The aim here is to find the biaxial strain in the (001) plane at which MgO (rock salt) has a strain normal to the plane of -1.103 %, to within 0.100 %, using rigid-ion Morse in LAMMPS. Runs are only possible at the following settings: -1.6, -0.8, +0.8 and +1.6 %.

At +0.8 %, the starting point, the result is -0.555 %. So far the value is too high. Since a crystal that is stretched in a plane usually gets thinner across it, the next run moves to the side that this points to, with +1.6 %, and gives -1.082 %. The result falls within the tolerance, which completes the search in two runs.